This search goes through 11 crystals of three elements looking for a density of 6.321 g/cm³ within 0.200 g/cm³. The density of each candidate comes from a separate rSCAN calculation in VASP.

We already have the mean atomic mass of all candidates. Here it is:

```
candidate           mean atomic mass (u)
Ga3InN4 (P3m1)                      47.5
YGa2N3 (P-3m1)                      45.1
BaZn2As2 (I4/mmm)                   83.6
Al2NiCu (P-6m2)                     44.1
TaNb3N4 (C2)                        64.5
MgSiN2 (R3m)                        20.1
Cd4HgSe5 (I-4m2)                   104.5
GaAlP2 (P-4m2)                      39.7
Al4As3P (Amm2)                      45.5
KTcO4 (I4_1/a)                      33.3
Hf3Ti2O10 (I4/mmm)                  52.7
```

Previous results for crystals of three elements show density mostly increasing with mean atomic mass, so the candidates are chosen with that in mind.

First up is KTcO4. The calculation gives a density of 3.355 g/cm³. Too low, so we pick a candidate with a higher mean atomic mass. TaNb3N4 has 64.5 u and gives 9.745 g/cm³. From the last two results, a linear estimate gives a mean atomic mass of about 47.8 u. Ga3InN4, at 47.5 u, is the closest remaining candidate, and the calculation gives 6.354 g/cm³. Since the value is within the tolerance, this is the crystal the search was meant to find.